Calculations with r2SCAN in the unnamed plane-wave code determine the biaxial strain in the (001) plane that brings the Drude plasma energy of HfRh3 (Cu3Au type) to 6.17 eV within 0.01 eV. The available settings are limited to -3.6, -2.4, -1.2 and 0 %.

The first run, at 0 %, gives 6.13 eV. Since the first run, at an extreme setting, fell short, the remaining candidates all lie on one side. -2.4 % gives 6.23 eV. A straight line through the last two runs reaches the target at about -1.0 %. The nearest available setting, -1.2 %, gives 6.17 eV. The search is complete after three runs, as this result lies within tolerance.